Selecting one of the crystals that contain gallium by its minimum direct gap

Which of 17 crystals that contain gallium has a minimum direct gap of 0.896 eV, within 0.100 eV? To answer this, we calculate the minimum direct gap of one candidate after another with vdW-DF-cx in SIESTA 5.4.2.

The volume per atom of each candidate is known from earlier calculations and is listed in the following table.

| candidate | volume per atom (Å³) |
|---|---|
| Al2Ga2InP5 (Imm2) | 21.8 |
| GaAlSb2 (P-4m2) | 29.7 |
| AlGaO3 (I4/mcm) | 9.5 |
| Sc2GaInS6 (R3) | 20.7 |
| GaN (zinc blende) | 11.7 |
| Mg2GaCuTe4 (I-42m) | 30.7 |
| GaN (wurtzite) | 11.7 |
| AlGaIn2O6 (Cm) | 11.8 |
| Ga6In2Te3Se5 (P3m1) | 28.6 |
| AlGaO3 (Cm) | 10.1 |
| GaIn3O6 (R3) | 12.2 |
| AgGaS2 (P-4m2) | 21.5 |
| GaAsP2Se6 (R3) | 25.0 |
| Lu2AlGaO6 (Cm) | 11.7 |
| Ga2O3 (C2/m) | 10.8 |
| Ga3InTe2Se2 (P3m1) | 28.9 |
| GaInSe2 (P6_3mc) | 27.1 |

The choice is guided by a tendency seen in earlier results for crystals that contain gallium: a larger volume per atom mostly goes with a smaller minimum direct gap. The first candidate is Lu2AlGaO6. Its minimum direct gap comes out as 3.177 eV. This is too high, so a crystal with a larger volume per atom is taken next: Mg2GaCuTe4, with a volume per atom of 30.7 Å³. It gives 0.892 eV. This crystal is therefore the one sought, and the search ends here.